**Thickness of a hydrogen-capped film with (10-10) faces as a control on the band gap of SiGe (wurtzite)**

Which thickness of a hydrogen-capped film with (10-10) faces gives SiGe (wurtzite) a band gap of 0.956 eV, within 0.020 eV, is the question here, and calculations with PBEsol in GPAW 26.7.0 settle it. Runs are available at 6.8, 10.2, 13.6 and 16.9 Å and at no other settings.

The first run, at 13.6 Å, gives 0.616 eV.

We need a second point to find the direction, as the result is too low. At 6.8 Å, the calculation yields 0.968 eV. With this result inside the tolerance, the search concludes.